Which of 14 crystals of space group F-43m reaches a density of 8.27 g/cm³, within 0.10 g/cm³? To answer this, I computed the density of one candidate at a time with SCAN in VASP 6.6.1. The candidates and their known mean atomic masses are shown in the table below.

```
candidate,mean atomic mass (u)
KGaIn2,84.6
BaSrZrNbO6,50.5
ZnFeCoSi,52.1
Co2AgSn,86.1
BaSrHfNbO6,59.2
KGaHg2,127.5
BaSrHfGeO6,57.2
Li2InAg,59.1
BaSrHfPbO6,70.7
LaTiAlSnO6,42.8
Mg4SiPbO8,32.9
Sc2AlAg,56.2
ZrSi4GeN8,27.7
LiMgAuSn,86.7
```

Within crystals of space group F-43m, earlier calculations show that the density mostly rises together with the mean atomic mass, such that a higher mean atomic mass means a higher density. The search followed this trend. I began with KGaIn2 and found a density of 5.42 g/cm³. That is too low. Moving to a higher mean atomic mass, I calculated KGaHg2, whose mean atomic mass is 127.5 u, and found 8.21 g/cm³. The crystal thus meets the criterion, and the search was complete after two runs.